### Biaxial strain in the (001) plane as a control on the volume per atom of LiGaSeS (I2_12_12_1)

The aim here is to find the biaxial strain in the (001) plane at which LiGaSeS (I2_12_12_1) attains a volume per atom of 21.022 Å³, to within 0.020 Å³. The volume per atom is computed with HSEsol in the unnamed plane-wave code. Calculations are available only at the following settings: -1.5, -0.75, 0, +0.75 and +1.5 %.

We begin at +0.75 %, where the calculation yields 21.148 Å³.

The current value is too high, and the physics offers a clear guide here: stretching a crystal usually gives it more volume. Following this, the search turns to 0 %, where the value is 21.033 Å³.

With the result now inside the tolerance, the search ends. It required two runs in all.